The question is which of 12 crystals of three elements comes within 0.08 eV/atom of a formation energy of -1.97 eV/atom. Calculations with PBE in Quantum ESPRESSO 7.5 check one candidate at a time. The table lists the mean nearest-neighbour distance of every candidate, taken from earlier calculations.

```
candidate          mean nearest-neighbour distance (Å)
MgSiAs2 (R-3m)                                    2.63
Ti4CN (P2/c)                                      2.08
In5As2P3 (I-4m2)                                  2.61
Rb2Zr2O5 (P4/mmm)                                 2.25
Mn3Cu2O5 (R-3m)                                   2.13
Sr3GaN3 (P6_3/m)                                  2.20
VGeO4 (Cmmm)                                      1.91
Mo2AlC (P-6m2)                                    2.32
Co3Ni4Ag (P2/m)                                   2.48
VMnO4 (Cmmm)                                      1.91
ZnCuF4 (I4/mcm)                                   1.98
Mn2BiSb (P-6m2)                                   2.79
```

Among crystals of three elements, earlier results show that a larger mean nearest-neighbour distance mostly goes with a higher formation energy. This guides the choice.

The search begins with In5As2P3, whose formation energy is -0.23 eV/atom.

That is too high, so the next candidate has a smaller mean nearest-neighbour distance: Mn3Cu2O5, at 2.13 Å. It gives -1.01 eV/atom.

The value is too high. Next comes VGeO4, with a smaller mean nearest-neighbour distance of 1.91 Å, and it gives -1.95 eV/atom.

The value falls within the tolerance, which makes this the crystal the search looks for.